We want the thickness of a film with (100) faces at which GaAlP2 (P-4m2) has a band gap of 0.487 eV, give or take 0.030 eV, and find it with PBEsol in GPAW. Structures were not relaxed in these runs but taken from a prior relaxation with PBE. We can run calculations at 5.8, 9.7, 13.6 and 17.5 Å and at no other settings.

The search begins with a run at 13.6 Å, giving 0.944 eV. The value is too high, but one run alone does not tell us which way to move. A second run at 17.5 Å gives 1.041 eV. The last step went the wrong way, so the next run is at 5.8 Å, on the other side. It gives 0.468 eV. That is within the tolerance, and the search is complete.